# The elastic constant C44 across crystals that contain lead: looking for a given value

This section searches 13 crystals that contain lead for one with an elastic constant C44 of 64.3 GPa. A deviation of 2.0 GPa is allowed. Each candidate is calculated separately with SevenNet-0 in SevenNet.

The next table shows one value per candidate. It is the mean nearest-neighbour distance, taken from earlier calculations.

```
candidate            mean nearest-neighbour distance (Å)
SrHf2PbO6 (Fm-3m)                                 2.2460
TiTaPb2O6 (Fm-3m)                                 2.1869
LaCeCd3Pb3 (P-4m2)                                3.3975
CdPbSe2 (P4/mmm)                                  2.9979
ZrPbN2 (R-3m)                                     2.3893
Sr2HfPbO6 (P4/mmm)                                2.2537
Si7PbC8 (P3m1)                                    1.9202
Li2MgPbP2O8 (P-3)                                 1.7461
Sr2TiPbO6 (P4/mmm)                                2.1657
Ba2Nb3PbO9 (P4/mmm)                               2.2304
EuPbTe2 (R-3m)                                    3.2854
InFe2Co4Pb (R-3m)                                 2.5771
Pb2TeSe (R-3m)                                    3.1684
```

Among crystals that contain lead, a larger mean nearest-neighbour distance mostly goes with a lower elastic constant C44. This is known from earlier results. It helps us choose the next candidate.

For the first run, I chose Sr2HfPbO6. Its calculated elastic constant C44 is 58.0 GPa. This is too low. The next choice is Sr2TiPbO6, which has a smaller mean nearest-neighbour distance of 2.1657 Å. Its result is 63.7 GPa. The result lies within the tolerance. This crystal is the answer, found after two runs.